### Dependence of the density of Si3Ge3N8 (Pm) on the biaxial strain in the (100) plane

For Si3Ge3N8 (Pm), the biaxial strain in the (100) plane is varied until the calculated density equals 4.09 g/cm³ within 0.01 g/cm³. All runs use PBE in GPAW. Calculations are available only at the settings 0, +1, +2 and +3 %.

The first run, at 0 %, gives 4.18 g/cm³.

It is established that stretching a crystal usually lowers its density. Since the value so far is too high, the search moved to +1 %, where the calculation gave 4.13 g/cm³.

A straight line through the last two runs reaches the target at about +1.8 %. The nearest available setting is +2 %, which gives 4.09 g/cm³.

This is close enough to the target of 4.09 g/cm³, and the search stops.